Search for the biaxial strain in the (001) plane that gives Cu2HgSnSe4 (I-42m) a target reflectance at 589 nm

The question is at which biaxial strain in the (001) plane the reflectance at 589 nm of Cu2HgSnSe4 (I-42m) reaches 32.30 %, within 0.04 %. Calculations with PBEsol in GPAW 26.7.0 answer it. Only the settings -2, -1, 0, +1 and +2 % are available for runs.

The first run is made at 0 %. It gives 31.32 %.

The value falls short of the target. One result does not fix the direction. A second run at −1 % yields 32.16 %.

Moving on in the same direction, the next run is at −2 %. The result is 32.38 %.

The settings −2 % and −1 % are neighbours in the range. The target of 32.30 % lies between their results. Neither result is within the tolerance. The closer one is −2 %, with 32.38 %. A straight line between the two results reaches the target at about −1.6 %.